Determination of the biaxial strain in its plane required for a target band gap in PtSe2 (single layer)

The band gap of PtSe2 (single layer) was calculated with Quantum ESPRESSO 7.5 at the PBEsol level for several values of the biaxial strain in its plane, until a value of 1.207 eV was reached within 0.020 eV. No runs are possible at settings other than 0, +1.2, +2.4 and +4.8 %.

At 0 %, a value of 1.388 eV was obtained.

The first run sat at the edge of the available settings and exceeded the target. The search therefore moved inward to +1.2 %, where the result was 1.324 eV.

From a straight line through the two most recent points, the target is expected at about +3.4 %. The run at +2.4 %, the nearest available setting, yielded 1.219 eV.

The condition is fulfilled at +2.4 %, where 1.219 eV was found. In total, three runs were required.